We want to find the share of Ga replaced by In that brings the lattice parameter a of AlGa3As2P2 (Pm) to 6.63 Å, give or take 0.02 Å, using PBE in VASP. Runs can be done at 0, 33.3, 66.7 and 100 %, but not at any setting in between or beyond.

Our starting point is 66.7 %, which gives 6.78 Å. We are above the target, and with only one run we cannot say which way to go. Trying 0 % gives 6.52 Å. A linear estimate from the last two runs points to about 28 %. We use 33.3 %, the nearest setting we can run, and obtain 6.64 Å. That falls close enough to 6.63 Å, and the search is done.